The aim is to find the biaxial strain in the (010) plane at which Si3Ge3N8 (Pm) has a volume per atom of 11.670 Å³ to within 0.020 Å³. Each run is a PBEsol calculation in VASP. Runs are restricted to -0.8, 0, +0.8 and +1.6 %, with no intermediate settings possible.

We start at +0.8 % and obtain 11.534 Å³. Because stretching a crystal usually gives it more volume, a value that is too low points to +1.6 % as the next setting. That run gives 11.681 Å³. This is within the tolerance, so the search ends after two runs. The interpolated setting for exactly 11.670 Å³ is about +1.540 %.